## Finding the strain along [010] under uniaxial stress at which Sr2TaAlO6 (C2/m) reaches a target density

For Sr2TaAlO6 (C2/m), where does the density hit 6.766 g/cm³, to within 0.010 g/cm³, as we vary the strain along [010] under uniaxial stress? We find out with PBEsol in GPAW. Now, runs can be done at -1.5, 0, +1.5 and +3 %, but not at any other setting.

The first run is at 0 %, and it comes out at 6.740 g/cm³. What we have so far is too low. Physics helps here: stretching a crystal usually lowers its density. Following that, the next setting is −1.5 %, and it gives 6.797 g/cm³. The target of 6.766 g/cm³ lies between the results for the neighbouring settings −1.5 % and 0 %, and since there is nothing available between them and neither result is within the tolerance, no setting meets the target. The closest is 0 %, with 6.740 g/cm³. A straight line between the two would hit the target at about −0.7 %.